The goal is a uniaxial stress of 0.6 GPa for Au3Pd (Cu3Au type), with a tolerance of 0.1 GPa. We vary the strain along [001] under uniaxial stress and calculate each case with PET-OMat-S in UPET. Runs can only be made at -3, -1.5, +1.5 and +3 %.

The search begins at +3 %, and this run gives 1.4 GPa.

Here the result is too high. Since more stretching needs more tensile stress, we can tell where to look rather than guess. The next run uses +1.5 %, and it yields 0.6 GPa. This is within the tolerance of the target, so the search ends after two runs.